Looking for a target formation energy among crystals of space group F-43m

This search goes through 13 crystals of space group F-43m to find one with a formation energy of -0.6730 eV/atom, within 0.1000 eV/atom. The formation energy is calculated for one candidate at a time, using LDA in SIESTA. Here is the mean nearest-neighbour distance of each candidate, taken from earlier calculations.

| candidate | mean nearest-neighbour distance (Å) |
|---|---|
| ZnCdRh4O8 | 2.0186 |
| CsRbW4O12 | 2.0569 |
| BaSrHfTiO6 | 2.1347 |
| CuAgAuSn | 2.7773 |
| Mg2SeS | 2.4791 |
| Hf5SiN8 | 1.9847 |
| ZrSiO4 | 1.6741 |
| BaTiSnPbO6 | 2.1302 |
| LiZnAuSn | 2.7763 |
| Ni2CuSn | 2.5269 |
| BaSnSO6 | 1.8588 |
| LiCoIrSi | 2.4106 |
| BaSiSO6 | 1.8531 |

To choose among the candidates, we lean on earlier results for crystals of space group F-43m. In those, a larger mean nearest-neighbour distance mostly came with a higher formation energy.

Starting with ZrSiO4, we get -3.2163 eV/atom. That is too low, so we pick a crystal with a larger mean nearest-neighbour distance next: LiCoIrSi, whose mean nearest-neighbour distance is 2.4106 Å. It gives -0.6370 eV/atom. The result falls inside the tolerance, so this crystal is the one we were after.